Calculations with HSE06@PBE in GPAW were used to determine at which biaxial strain in the (001) plane the minimum direct gap of NaF (rock salt) came to 8.423 eV, within 0.010 eV. Before these calculations, the structures had been relaxed using PBEsol. Only the settings -0.5, 0, +0.5 and +1 % were available for the runs.

The search began at +0.5 %, which gave 8.392 eV. The value was too low. Since one run alone did not show which way to go, a second run followed at +1 %, giving 8.341 eV. A linear estimate from the last two runs put the target at about +0.20 %, so the next run was made at the nearest available setting, 0 %. It gave 8.442 eV. For 0 % and +0.5 %, two neighbouring settings, the results enclosed the target of 8.423 eV without either coming within the tolerance. I therefore recorded 0 % as the closest, with 8.442 eV. Along a straight line between the two results, the target was reached at about +0.19 %.

The table below collects every run from this section, in the order in which they were performed.

```
strain (%)  minimum direct gap (eV)
0.5                           8.392
1                             8.341
0                             8.442
```